This entry looks for the pressure at which CoPd3Si3Ge (Pm) has a lattice parameter c of 6.054 Å, within 0.003 Å. The runs use PET-MAD-S 1.6 in UPET 0.3.1. Calculations can be run at 0, 2, 4 and 8 GPa and at no other settings.

First run: 6.093 Å at 0 GPa. The value so far is too high. It is known that pressure usually shortens the lattice parameters. The next setting is therefore 4 GPa. It gives 6.056 Å. That is within the allowed distance from 6.054 Å. The search is complete.